# Screening films with (11-20) faces by electron affinity

The task: find one of 13 films with (11-20) faces whose electron affinity is 2.43 eV, within 0.09 eV. We calculate candidates one by one with HSE06@PBE in GPAW 26.7.0. The crystal structures come from an earlier relaxation with PBEsol.

Earlier work gives us the band gap for all candidates. The table collects them.

| candidate | crystal structure | film | band gap (eV) |
|---|---|---|---|
| SnC(11-20) | wurtzite | 3.5 Å, H-capped | 4.600 |
| BN(11-20) | wurtzite | 3.8 Å | 3.563 |
| Zn2CdHgS4(11-20) | P3m1 | 3.9 Å | 3.455 |
| LiInS2(11-20) | – | 8 Å, S at the surface | 3.486 |
| MgZnO2(11-20) | R-3m | 4.5 Å | 1.944 |
| RbSrCO3F(11-20) | – | 8 Å, O at the surface | 5.230 |
| MgTe(11-20) | wurtzite | 20.5 Å | 3.365 |
| Cd2PCl(11-20) | – | 9 Å, P at the surface | 1.670 |
| LaAgF4(11-20) | R-3m | 6.2 Å | 4.713 |
| CaCdF4(11-20) | R-3m | 5.7 Å | 5.946 |
| MgCd2S3(11-20) | P3m1 | 8.2 Å | 3.101 |
| SiSn(11-20) | P3m1 | 6.4 Å, H-capped | 2.036 |
| MgZn3S4(11-20) | P3m1 | 3.8 Å | 4.359 |

For films with (11-20) faces, earlier results link the two properties: when the band gap is larger, the electron affinity is mostly smaller. We choose candidates with this in mind.

1. Candidate one is Zn2CdHgS4(11-20). The calculation gives 3.41 eV.
2. This is too high. So we pick a crystal with a larger band gap: LaAgF4(11-20), with 4.713 eV. It gives 2.37 eV.

LaAgF4(11-20) gives 2.37 eV, which meets the target of 2.43 eV. We stop after two runs.